## Tuning the lattice parameter a of Bi (R-3m) through the share of Bi replaced by As

I ask at which share of Bi replaced by As the lattice parameter a of Bi (R-3m) reaches 4.460 Å, within 0.030 Å, and answer this with PBEsol calculations in SIESTA 5.4.2. Calculations were feasible at 0, 12.5, 62.5, 87.5 and 100 % and at no other setting.

I start at 100 % and obtain 3.825 Å. My first result, obtained at one limit of the settings, was below the target. With only one direction left to explore, I ran 87.5 % next and obtained 3.922 Å. Following a straight line through the last two runs, the target should lie near 18 %. The nearest available setting, 12.5 %, gives 4.470 Å. This matches the target of 4.460 Å within the tolerance, so I stopped the search after three runs.